Tuning the change in volume per atom of BN (zinc blende) by pressure

The pressure is sought at which the change in volume per atom of BN (zinc blende) comes to -3.85 %, to within 0.10 %. Runs use PBEsol with Quantum ESPRESSO 7.5. The entries for this crystal cover 4, 8, 12 and 16 GPa and no other settings.

A first calculation at 12 GPa yields -2.91 %. Since the result exceeds the target and a single run cannot show the direction, 4 GPa is tried next. The result is -1.01 %. A straight line through the last two runs reaches the target at about 16.0 GPa. The nearest available setting, 16 GPa, gives -3.79 %. This is within the tolerance of the target, and the search ends after three runs.

Below is a list of all runs, in the order in which they were made.

\begin{tabular}{lr}
\hline
pressure (GPa) & change in volume (\%) \\
\hline
12 & -2.91 \\
4 & -1.01 \\
16 & -3.79 \\
\hline
\end{tabular}